A numerical search through films with (100) faces for a wanted net spin moment per atom

Aim: a crystal among 13 films with (100) faces with a net spin moment per atom of 1.06 μB, within 0.07 μB. Method: PBE in CP2K 2026.2, one candidate at a time. Before these calculations, I had relaxed the crystal structures with PBEsol. The table below lists the density of states near the Fermi level of each candidate, taken from earlier calculations.

| candidate | crystal structure | film | DOS within 0.2 eV of the Fermi level (states/eV per atom) |
|---|---|---|---|
| MnGa2Ni4Re(100) | – | 8 Å, Re at the surface | 0.96 |
| Fe2Ni(100) | C2/m | 6.1 Å | 0.83 |
| FeNi3Pd(100) | – | 7 Å, Pd at the surface | 1.01 |
| Mn5Fe3Ru2B10(100) | – | 7 Å, Ru at the surface | 0.42 |
| Mn2Sb(100) | P4/nmm | 3.9 Å | 0.90 |
| Y5Mn5Al3Ga2(100) | – | 10 Å, Ga at the surface | 0.93 |
| Fe2PdPt(100) | I4/mmm | 5.7 Å | 0.87 |
| BaNbMnAs2(100) | I-4m2 | 6.0 Å | 0.81 |
| MnP(100) | Pnma | 7.7 Å | 0.67 |
| V2Mn5Fe3B10(100) | – | 7 Å, V at the surface | 0.60 |
| VO2(100) | – | 9 Å, O at the surface | 0.37 |
| CrO2(100) | – | 9 Å, O at the surface | 0.37 |
| CdCoAs(100) | P4/nmm | 8.0 Å | 0.60 |

I guide the choice by a trend seen in earlier results for films with (100) faces: those with a higher density of states near the Fermi level mostly have a larger net spin moment per atom. I start with MnP(100). Its net spin moment per atom comes out as 0.98 μB. The last value is too low. I continue with BaNbMnAs2(100), whose density of states near the Fermi level of 0.81 states/eV per atom is higher, and get 0.51 μB. For BaNbMnAs2(100), the value went the wrong way, contrary to the rule of thumb, so the density of states near the Fermi level does not decide everything. I go on. With the result below the target, I go to a higher density of states near the Fermi level and calculate FeNi3Pd(100) (1.01 states/eV per atom). It gives 1.03 μB. This is the crystal sought. The search is complete.